Among 11 films with (11-20) faces, the aim is to find a crystal with a density of states near the Fermi level of 0.802 states/eV per atom, within 0.030 states/eV per atom. Each candidate is calculated in turn, using PBEsol in the unnamed code.

For each candidate, the mean nearest-neighbour distance is known from previous calculations. The values are as follows.

| candidate | crystal structure | film | mean nearest-neighbour distance (Å) |
|---|---|---|---|
| Sr2N(11-20) | R-3m | 5.7 Å | 2.366 |
| ThAl2(11-20) | P6/mmm | 8.8 Å | 2.793 |
| ThAg2(11-20) | P6/mmm | 4.8 Å | 3.046 |
| LaAlSi2(11-20) | P-3m1 | 8.3 Å | 2.591 |
| ZrHfCO(11-20) | R3m | 9.7 Å | 2.196 |
| Cu4Ag3Pt(11-20) | R3m | 6.8 Å | 2.540 |
| CuAu2Sn3(11-20) | R-3c | 3.7 Å | 2.622 |
| Ti2Al3Co3(11-20) | R3m | 4.1 Å | 2.409 |
| TaNb2N3(11-20) | P-6m2 | 7.3 Å | 2.127 |
| Mg2Hf3B10(11-20) | – | 8 Å, Mg at the surface | 1.952 |
| LaLu(11-20) | WC type | 10.6 Å | 3.401 |

Earlier results for films with (11-20) faces indicate that a larger mean nearest-neighbour distance mostly goes with a higher density of states near the Fermi level, and the workflow uses this to choose among the candidates.

For CuAu2Sn3(11-20), the first crystal calculated, the density of states near the Fermi level is 0.667 states/eV per atom.

With the last result too low, ThAl2(11-20) is chosen next for its larger mean nearest-neighbour distance of 2.793 Å. Its calculation gives 0.822 states/eV per atom.

Since the result lies within the tolerance around the target of 0.802 states/eV per atom, this crystal is the one sought, and the search is complete.